The goal is a density of states near the Fermi level of 0.328 states/eV per atom, with a tolerance of 0.030 states/eV per atom, among 11 crystals that contain nickel. We work through them one by one with PBEsol calculations in Quantum ESPRESSO.

Earlier calculations give us the volume per atom for each candidate. They are collected here:

```
candidate          volume per atom (Å³)
VGaNi2 (Heusler)                 11.703
NiPd2IrSi4 (Pm)                  13.786
Ni3PtSiGe3 (Pm)                  13.560
Al3NiRh2 (P-3m1)                 12.784
Fe4Ni3Pt (C2/m)                  11.492
CoNiSi2Ge2 (R3m)                 13.703
MnNi6Pt (P4/mmm)                 11.247
ZnNiAu2 (P4/mmm)                 14.342
Al4CoNiPt2 (Cmmm)                12.881
LaNiC2 (Amm2)                    13.486
NiPdSi4 (P4/mmm)                 14.432
```

So for crystals that contain nickel, the earlier results suggest a rule: when the volume per atom is larger, the density of states near the Fermi level is mostly lower. We use that to pick candidates. First we calculate NiPd2IrSi4. The result is 0.230 states/eV per atom. Since that's too low, we look for a smaller volume per atom. For LaNiC2 the volume per atom is 13.486 Å³, and the result is 0.507 states/eV per atom. Fitting a straight line through the last two results gives a volume per atom near 13.680 Å³. We pick CoNiSi2Ge2, at 13.703 Å³, the nearest one left, and get 0.204 states/eV per atom. If we draw a straight line through the last two points, the target sits at a volume per atom near 13.614 Å³. The closest remaining candidate is Ni3PtSiGe3, at 13.560 Å³, which gives 0.302 states/eV per atom. This is close enough to the target of 0.328 states/eV per atom, so the search can stop with this crystal.